### Search over strain along [100] under uniaxial stress for a chosen transverse strain in Co4CuRu (C2/m)

Aim: find the strain along [100] under uniaxial stress at which Co4CuRu (C2/m) has a transverse strain of 0.33 %, within 0.06 %. Calculations with MACE-MPA-0 in MACE 0.3.16. Only the following settings are open for runs: -2.4, -1.2, +1.2 and +2.4 %.

At −2.4 % the first run gives 0.60 %.
With the value too high, +1.2 % is taken next, since a crystal that is stretched in one direction usually shrinks across it. Obtained: −0.28 %.
Straight-line estimate: −1.3 %. Next run at the nearest available setting, −1.2 %. Result 0.30 %.
The target was 0.33 %, and this result is within tolerance. Done.